We want the biaxial strain in the (001) plane that brings the band gap of AlInAsP (Pmm2) to 0.961 eV, with a tolerance of 0.020 eV. To find it, we run calculations with PBEsol in GPAW 26.7.0 at several settings. The available settings are limited to -3, -2, -1 and 0 %.

As a starting point we take 0 %, which gives 1.045 eV. We began at one end of the range and got a value above the target. The search can only continue in one direction now. Trying -1 % gives 0.999 eV. Using a linear estimate through the last two points gives about -1.8 %. The nearest setting is -2 %, and there the value is 0.907 eV. Here the search runs out of settings. Between the neighbours -2 % and -1 % the result passes through 0.961 eV, but neither lands within the tolerance. We report -1 % as the closest, with 0.999 eV, and note that a straight line between the two results meets the target at about -1.4 %.

For reference, here are all the runs from this exercise, in the order they were carried out.

```
strain (%),band gap (eV)
0,1.045
-1,0.999
-2,0.907
```